The density of AlGePbH (P3m1) is to be brought to 7.27 g/cm³, within 0.01 g/cm³, by adjusting the strain along [0001] under uniaxial stress. All runs use LDA in CP2K 2026.2. Only the settings -1.5, 0, +1.5 and +3 % are accessible to the calculations.

At 0 %, the initial calculation yields 7.21 g/cm³.

At this stage the result is too low. It is known that stretching a crystal usually lowers its density. The search therefore moves to −1.5 %, where the value is 7.27 g/cm³.

This lies within the tolerance, and the search ends here.